The aim was to identify, among 10 films with (010) faces that contain oxygen, a crystal whose electron affinity equals 5.753 eV to within 0.100 eV. Calculations at the PBEsol level were run with VASP 6.6.1 for one candidate at a time.

The candidates are listed below together with their band gap, taken from earlier calculations.

```json
[
  {"candidate": "NaLiAl2O4(010)", "crystal structure": "C2/m", "film": "4.3 Å", "band gap (eV)": 2.42},
  {"candidate": "Cs2BrClO6(010)", "crystal structure": "Cm", "film": "9.6 Å", "band gap (eV)": 4.27},
  {"candidate": "Cd2SnO4(010)", "crystal structure": "Pbam", "film": "9.9 Å", "band gap (eV)": 0.68},
  {"candidate": "Y2HfGeO7(010)", "crystal structure": "Cm", "film": "13.9 Å", "band gap (eV)": 3.67},
  {"candidate": "SnSiO4(010)", "crystal structure": "Cmmm", "film": "16.1 Å", "band gap (eV)": 1.46},
  {"candidate": "ZrHfSeO3(010)", "crystal structure": "–", "film": "10 Å, Se at the surface", "band gap (eV)": 1.88},
  {"candidate": "Li2ZnGeO4(010)", "crystal structure": "C2/m", "film": "4.4 Å", "band gap (eV)": 1.67},
  {"candidate": "SnO2(010)", "crystal structure": "Pbca", "film": "4.8 Å", "band gap (eV)": 2.38},
  {"candidate": "La3YO6(010)", "crystal structure": "Cm", "film": "7.7 Å", "band gap (eV)": 2.92},
  {"candidate": "TaNbO5(010)", "crystal structure": "P2_1/m", "film": "7.7 Å", "band gap (eV)": 2.39}
]
```

For films with (010) faces that contain oxygen, it was found earlier that the electron affinity is mostly smaller where the band gap is larger. This trend is used in selecting candidates. A first calculation for TaNbO5(010) gave 4.119 eV. Since the last result was too low, a candidate with a smaller band gap was taken. For SnSiO4(010) (1.46 eV), 5.701 eV was obtained. This crystal is therefore the one that was sought, and the search is ended.